Goal: one of 11 crystals that contain nickel with a volume per atom of 11.35 Å³, within 0.40 Å³. Candidates are calculated singly with PBE in VASP.

For every candidate, the mean atomic mass is known in advance and given below.

| candidate | structure | mean atomic mass (u) |
|---|---|---|
| LuNi2 | cubic Laves | 97 |
| Mn3Cd2Ni3C2 | P4mm | 59 |
| Ni9PdPt2 | P4/mmm | 85 |
| Ni2CuSn | Heusler | 75 |
| Ni4SnBi12 | Im-3 | 168 |
| La2Ga4FeNi | Amm2 | 84 |
| Ta4Ni4Si7 | I4/mmm | 77 |
| Ni2Pt | Immm | 104 |
| DyNi2B2 | C2/c | 60 |
| Er3Ni20C6 | Fm-3m | 60 |
| Co10NiAg | P3m1 | 63 |

Earlier results for crystals that contain nickel show that those with a higher mean atomic mass mostly have a larger volume per atom. I use this to choose the next candidate. My first run is for Er3Ni20C6, and the result is 10.44 Å³. Too low, so I move to a higher mean atomic mass and pick Ni2CuSn (75 u). The result is 13.44 Å³. A linear estimate from the last two results gives a mean atomic mass of roughly 65 u. The closest remaining candidate is Co10NiAg (63 u), which yields 11.50 Å³. The result lies within the tolerance, so this crystal is the one sought.